The aim of this part of the work was to locate the biaxial strain in the plane normal to [111] for which the volume per atom of Cu (fcc) equals 12.33 Å³ within a tolerance of 0.02 Å³. The calculations were carried out with PBE in the unnamed code. Since runs are possible only at -2.5, -2.08, -1.67, -0.83, -0.42, 0, +0.42, +0.83, +1.25, +1.67, +2.08 and +2.5 %, the answer is restricted to these values.

Starting at 0 %, we obtain 11.96 Å³. It is known that stretching a crystal usually gives it more volume. As the current result was too low, this pointed to +1.25 % as the next setting, and the run there gave 12.15 Å³. A straight line through the last two results reaches the target at about +2.43 %. The nearest available setting is +2.5 %, which gives 12.33 Å³. This is close enough to the target of 12.33 Å³ to fall within the tolerance, which ended the search.